I looked for the number of layers at which B4PN3 (R-3m) has a minimum direct gap of 2.909 eV, allowing 0.030 eV either way, and used PBE+D3(BJ) in GPAW for every run. The settings are limited to 1, 2, 3 and 5 layers, so any run has to use one of them.

The first run, at 2 layers, gave 3.114 eV. The result lies above the target, but one run says nothing about the direction, so I added a run at 5 layers. That gave 2.783 eV. Since the target falls between the runs at 2 layers and 5 layers, I chose 3 layers, between the two. It gave 2.919 eV. Since this lies within the tolerance, no further runs were needed. The search took three runs in total.

Here is the complete list of runs, in the sequence in which I made them:

| layers | minimum direct gap (eV) |
|---|---|
| 2 | 3.114 |
| 5 | 2.783 |
| 3 | 2.919 |